This experiment searches 14 crystals of three elements for a band gap of 1.77 eV, allowing 0.10 eV either way. Each candidate is calculated separately with B3LYP, using PySCF. Before these calculations, the crystal structures had been relaxed with PBE. For every candidate, the mean atomic mass is known in advance:

\begin{tabular}{lr}
\hline
candidate & mean atomic mass (u) \\
\hline
AlGaBi2 (P-4m2) & 128.67 \\
Ga3As2N (I-4m2) & 62.17 \\
Cd3HgTe4 (Pm) & 131.03 \\
Ga4As3P (P-43m) & 66.83 \\
PbTiO3 (cubic perovskite) & 60.61 \\
Ca3GeO (Pm-3m) & 41.77 \\
In2AsP (P3m1) & 83.88 \\
Al3GaSb4 (P-43m) & 79.71 \\
SiGeO4 (F-43m) & 27.45 \\
Al2AsP (P3m1) & 39.96 \\
In3Sb2P (I-4m2) & 103.16 \\
In3AsP2 (P3m1) & 80.22 \\
Cd4SeS3 (P3m1) & 78.10 \\
Pb3SeS2 (P-3m1) & 127.45 \\
\hline
\end{tabular}

A guide for the search comes from earlier results for crystals of three elements. Within this group, a higher mean atomic mass mostly goes with a smaller band gap.

PbTiO3 is calculated first, and its band gap is 3.14 eV. The result lies above the target, which points to a higher mean atomic mass. The next candidate is In2AsP, with 83.88 u, and it gives 0.76 eV. Assuming a linear relation through the last two results, the target corresponds to a mean atomic mass of about 74.00 u. The remaining candidate closest to this is Cd4SeS3, with a mean atomic mass of 78.10 u, and it yields 1.88 eV. Because the last result exceeds the target, In3AsP2 is taken next for its higher mean atomic mass of 80.22 u. Its result is 0.93 eV. The value is too low. We move to a lower mean atomic mass and take Al3GaSb4 (79.71 u), which gives 1.51 eV. The search ends here without a match. From the results so far and the rule that guided the search, the wanted crystal should have a mean atomic mass between 78.10 u and 79.71 u, but none of the untried candidates falls in that range. The closest result was that of Cd4SeS3, with 1.88 eV.